This section searches 13 crystals that contain iodine for one with a minimum optical phonon frequency of 27.02 cm⁻¹ within 2.00 cm⁻¹. Each candidate's minimum optical phonon frequency is calculated in turn with SevenNet-l3i5+D3(BJ), using SevenNet. Earlier calculations give the following values of bulk modulus for the candidates.

```
candidate            bulk modulus (GPa)
Cs2GeI3Cl3 (R3m)                   13.0
Mg2SbI (R3m)                       29.3
CsNaI2O8 (R-3m)                    15.1
Bi2PICl2 (Pmn2_1)                  22.6
Sr2I3Br (P3m1)                     12.4
Ca2I3Br (P3m1)                     13.8
Cs2SnI3Cl3 (R3m)                   11.9
Na2InH4IO4 (P4/nmm)                32.8
Cs2HfI3Cl3 (R3m)                   11.4
ZnI2O6 (P3)                        39.5
CdPb2I6 (P3m1)                     13.6
KYI2F2 (R3m)                       30.1
Pb2I3Br (P3m1)                     12.7
```

Earlier results for crystals that contain iodine show that those with a higher bulk modulus mostly have a higher minimum optical phonon frequency, and this guides the choice of candidates. First to be calculated is CdPb2I6, with a minimum optical phonon frequency of 10.37 cm⁻¹. This is too low, so a crystal with a higher bulk modulus comes next: Bi2PICl2, whose bulk modulus is 22.6 GPa. It gives 26.43 cm⁻¹. This meets the target of 27.02 cm⁻¹ to within tolerance, and the search among the crystals ends.